Which of the crystals of space group P6_3mc has the wanted Young's modulus?

This example searches 8 crystals of space group P6_3mc for a Young's modulus of 149.2 GPa, within 20.0 GPa. Using VASP 6.6.1 with r2SCAN, we calculate the candidates one by one.

Each candidate's mean nearest-neighbour distance has been calculated before, and the values are summarised below.

| candidate | mean nearest-neighbour distance (Å) |
|---|---|
| MgS | 2.4465 |
| SiC | 1.8836 |
| KSnP | 2.8306 |
| Ga4SbP3 | 2.4008 |
| SnC | 2.1850 |
| Si2GeC3 | 1.8974 |
| Ga4SbAs3 | 2.4825 |
| SiSn | 2.6000 |

Since earlier results for crystals of space group P6_3mc show that a larger mean nearest-neighbour distance mostly goes with a lower Young's modulus, we can use the mean nearest-neighbour distance to guide the choice.

First we calculate KSnP and obtain 52.0 GPa.

As the value falls short of the target, a crystal with a smaller mean nearest-neighbour distance is chosen next. This is Ga4SbAs3, at 2.4825 Å, and the result is 105.8 GPa.

A straight line through the last two results puts the target at a mean nearest-neighbour distance of about 2.2017 Å. Of the remaining candidates, SnC comes nearest, with 2.1850 Å, and gives 229.4 GPa.

A linear estimate from the two most recent results suggests a mean nearest-neighbour distance of roughly 2.3780 Å. The closest candidate left is Ga4SbP3, at 2.4008 Å, which yields 122.5 GPa.

After four runs, it is worth taking stock. The rule behind the search, together with the values computed so far, places the wanted mean nearest-neighbour distance between 2.1850 Å and 2.4008 Å. None of the candidates left to try has a value in that interval, so the search stops at this point. Of the crystals computed, Ga4SbP3 came closest, at 122.5 GPa.